Which of 10 films with (10-10) faces has an ionisation energy of 5.762 eV, within 0.050 eV? The ionisation energy is calculated for one candidate at a time, with LDA in CP2K.

Earlier calculations give the band gap of each candidate. The table lists these values.

```
candidate         crystal structure                     film  band gap (eV)
ZnS(10-10)                   P6_3mc                   10.9 Å            0.9
Pb4SeS3(10-10)                 R-3m                    3.6 Å            0.6
Si5SnC6(10-10)                 P31m                   14.3 Å            1.7
AlP(10-10)                 wurtzite                   16.7 Å            1.7
Na3Bi(10-10)               P6_3/mmc                    4.7 Å            0.2
SiC(10-10)                   P6_3mc          5.3 Å, H-capped            3.2
AlN(10-10)                 wurtzite                    8.1 Å            2.8
AlGaCu2O4(10-10)              P-3m1                   12.6 Å            0.9
CdSe(10-10)                       –  11 Å, Se at the surface            1.1
Cs2ZrF6(10-10)                P-3m1                   16.1 Å            6.8
```

Among films with (10-10) faces, a larger band gap mostly goes with a higher ionisation energy. This follows from earlier results and guides the search.

The first candidate is ZnS(10-10). Its ionisation energy comes out at 5.069 eV. Since the value is too low, we move to a larger band gap. The candidate is Si5SnC6(10-10) (1.7 eV), which gives 5.944 eV. Too high. A crystal with a smaller band gap is next. CdSe(10-10) has 1.1 eV and gives 5.797 eV. This crystal is the one we looked for. The search ends here.